For Pb2BrClF2 (P4mm), the goal is a uniaxial stress of -1.630 GPa within 0.200 GPa, and PET-MAD-S 1.6 calculations in UPET are used to find the strain along [100] under uniaxial stress that achieves it. Because the runs could be performed only at -3, -1.5, +1.5 and +3 %, the search for the wanted value is restricted to these settings.

The first run, at +1.5 %, gives 0.781 GPa. The value so far was too high. Because more stretching needs more tensile stress, the next run used -3 %, which gave -1.515 GPa. That is close enough to the target of -1.630 GPa, and the search is complete after two runs.